This memo covers a search through 9 films with (0001) faces for a work function of 3.389 eV, with a tolerance of 0.050 eV. I run PBE calculations in VASP on one candidate at a time. For each candidate, the mean nearest-neighbour distance is known from earlier calculations:

| candidate | crystal structure | film | mean nearest-neighbour distance (Å) |
|---|---|---|---|
| Lu(0001) | hcp | 16.4 Å | 3.39 |
| LuHf(0001) | – | 11 Å, Hf at the surface | 3.13 |
| PtRu(0001) | – | 9 Å, Pt at the surface | 2.63 |
| Fe2Ni(0001) | P-3m1 | 12.3 Å | 2.41 |
| Re(0001) | P6_3/mmc | 4.5 Å | 2.59 |
| RhRu2(0001) | CdI2 type | 13.2 Å | 2.65 |
| LiAg2(0001) | P-3m1 | 20.4 Å | 2.76 |
| TlMo3Te3(0001) | P6_3/m | 11.5 Å | 2.82 |
| TaCo3(0001) | R-3m | 10.4 Å | 2.49 |

Earlier results for films with (0001) faces show that those with a larger mean nearest-neighbour distance mostly have a smaller work function. This relation guides the choice among the candidates.

First run: LuHf(0001), giving 3.989 eV. That is too high, so the next candidate should have a larger mean nearest-neighbour distance. I chose Lu(0001), whose mean nearest-neighbour distance is 3.39 Å. It gives 3.355 eV. That matches the target of 3.389 eV, and the search ends after two runs.